Our task is to find, among 13 crystals of four elements, a crystal whose maximum zone-centre phonon frequency without LO shift is 165.28 cm⁻¹, within 20.00 cm⁻¹. We use PBE in CP2K and calculate one candidate after another.

The table below lists the mean atomic mass of each candidate, which we already know.

```
candidate   structure  mean atomic mass (u)
CaReBiSb       I4/mmm                   139
YSc2GaN4       I4/mmm                    38
Li2NbVO6           R3                    25
Al3Ga2InP6       P31m                    43
ZnHgSiTe4         I-4                   115
ZnHgTeS          P3m1                   106
CsLiTeO4          I-4                    47
AlInSbP          P3m1                    74
YScAlN3          Imm2                    34
AlIn2Sb2As       P3m1                    96
RbScZnN2        P-4m2                    45
BaPbAsBr         Pmm2                   125
ZnCdSeS          Pmm2                    72
```

For crystals of four elements, a higher mean atomic mass mostly goes with a lower maximum zone-centre phonon frequency without LO shift, as earlier results show. That helps us decide which candidate to try.

Our first candidate, YScAlN3, gives 593.30 cm⁻¹. The value is above the target. We move to a higher mean atomic mass and pick ZnHgSiTe4, with 115 u, which gives 340.17 cm⁻¹. That is too high, so next we try a crystal with a higher mean atomic mass: CaReBiSb, whose mean atomic mass is 139 u. It gives 172.61 cm⁻¹. So the answer is CaReBiSb, with a value of 172.61 cm⁻¹. That took three runs in all.